### Finding the biaxial strain in the (0001) plane at which GaInSeS (R3m) reaches a set density

Goal: a density of 4.63 g/cm³ for GaInSeS (R3m), within 0.01 g/cm³, by adjusting the biaxial strain in the (0001) plane. All runs use MACE-MPA-0+D3(BJ) in MACE 0.3.16. The workflow only runs at a fixed set of settings, so I can choose among -1.6, -0.8, 0, +0.8 and +1.6 % and no other values.

The run at 0 % comes first and gives 4.69 g/cm³.

So far the result has been too high. Stretching a crystal usually lowers its density, which is why I chose +1.6 % for the next run. The result was 4.57 g/cm³.

A straight line through the last two runs reaches the target at about +0.80 %. The nearest available setting is +0.8 %, which gives 4.63 g/cm³.

The search is complete after three runs, as the result falls within the tolerance.